Which of 13 films with (11-20) faces that contain antimony has an electron affinity of 3.372 eV, within 0.040 eV? We calculated the electron affinity one candidate at a time with PBEsol in VASP 6.6.1. The table below lists the mean nearest-neighbour distance of each candidate, as known from earlier calculations.

```
candidate          crystal structure    film  mean nearest-neighbour distance (Å)
CaZnCdSb2(11-20)                P3m1   4.5 Å                                 2.79
LiSbTe2(11-20)                 P-3m1   4.3 Å                                 2.73
AlGaBSb3(11-20)                 P3m1   4.1 Å                                 2.41
Al2SbAs(11-20)                  P3m1  10.4 Å                                 2.50
In5Sb3As2(11-20)                 R3m   4.5 Å                                 2.69
TlSbPBr(11-20)                   R3m   4.0 Å                                 2.69
Al2SbP(11-20)                    R3m   4.1 Å                                 2.39
InAlSb2(11-20)                   R3m   6.7 Å                                 2.71
Al3Ga2Sb4P(11-20)                R3m   4.2 Å                                 2.52
NaSbTe2(11-20)                  R-3m   4.4 Å                                 2.85
Al3Ga2Sb5(11-20)                 R3m   4.3 Å                                 2.62
GaBSb2(11-20)                   P3m1   7.9 Å                                 2.35
CdSnSb2(11-20)                  P3m1   4.6 Å                                 2.74
```

Since films with (11-20) faces that contain antimony with a larger mean nearest-neighbour distance have mostly shown a smaller electron affinity in earlier results, the candidates are chosen with this in mind. A first calculation for TlSbPBr(11-20) yields an electron affinity of 3.595 eV. Since the result is too high, we chose CdSnSb2(11-20), whose mean nearest-neighbour distance is larger at 2.74 Å, and obtained 4.108 eV. Against the rule of thumb, CdSnSb2(11-20) took the value further from the target, which shows that the mean nearest-neighbour distance alone does not decide the outcome. The search went on. Since the result is too high, we chose NaSbTe2(11-20), whose mean nearest-neighbour distance is larger at 2.85 Å, and obtained 3.120 eV. Joining the last two results by a straight line suggests a mean nearest-neighbour distance of roughly 2.82 Å. The closest remaining candidate is CaZnCdSb2(11-20), at 2.79 Å, which yields 3.371 eV. That is close enough to the target, 3.372 eV, and the search ends with this crystal after four runs.